# Among crystals that contain calcium, a crystal with the wanted bulk modulus

Goal: find, among 10 crystals that contain calcium, a crystal whose bulk modulus is 40.0 GPa give or take 6.0 GPa. Method: PBEsol, code: VASP, one crystal per run. From earlier calculations we already know the mean nearest-neighbour distance of every candidate. Here they are:

| candidate | structure | mean nearest-neighbour distance (Å) |
|---|---|---|
| SrCa3Te4 | Pm-3m | 3.1939 |
| Ca2TaAlO6 | P4/mmm | 2.0338 |
| Ca2LiIn | Heusler | 3.3026 |
| Ca2LiGa | Heusler | 3.2042 |
| SrCaTi2O6 | P4/mmm | 2.0942 |
| Sr5CaBi2N2 | I4/mmm | 2.7468 |
| Ca6As2PI3 | C2/m | 2.9660 |
| CaIrSi3 | I4mm | 2.4971 |
| Ba2CaTeO6 | Fm-3m | 2.1779 |
| CaHfZnIr | F-43m | 2.8756 |

To pick candidates we lean on earlier results for crystals that contain calcium: those with a larger mean nearest-neighbour distance mostly have a lower bulk modulus. The first candidate is Ba2CaTeO6. Its bulk modulus comes out as 116.0 GPa. To bring the value down we choose a larger mean nearest-neighbour distance: Sr5CaBi2N2 has 2.7468 Å and gives 49.2 GPa. A linear estimate from the last two results points to a mean nearest-neighbour distance of about 2.8252 Å. The closest remaining candidate is CaHfZnIr, at 2.8756 Å. It gives 119.3 GPa. With CaHfZnIr we went further from the target instead of closer. The mean nearest-neighbour distance clearly does not decide everything, but we continue. To bring the value down we choose a larger mean nearest-neighbour distance: Ca2LiGa has 3.2042 Å and gives 30.7 GPa. A straight line through the last two results puts the target at a mean nearest-neighbour distance of about 3.1697 Å. Of the candidates left, SrCa3Te4 comes nearest (3.1939 Å), and it gives 39.1 GPa. That is within the tolerance, so this is the crystal we were looking for.